## Setting the density of AlSb (zinc blende) through the choice of biaxial strain in the (111) plane

For AlSb (zinc blende), the biaxial strain in the (111) plane giving a density of 4.17 g/cm³ within 0.01 g/cm³ is located with PBEsol calculations in Quantum ESPRESSO 7.5. Runs exist for -2, -1, 0, +1 and +2 % and for no other setting.

The calculation at 0 % comes first and gives 4.24 g/cm³. The current value is too high, and stretching a crystal usually lowers its density. Accordingly, +1 % is tried next and yields 4.18 g/cm³. The target of 4.17 g/cm³ is thus met within tolerance, after two runs.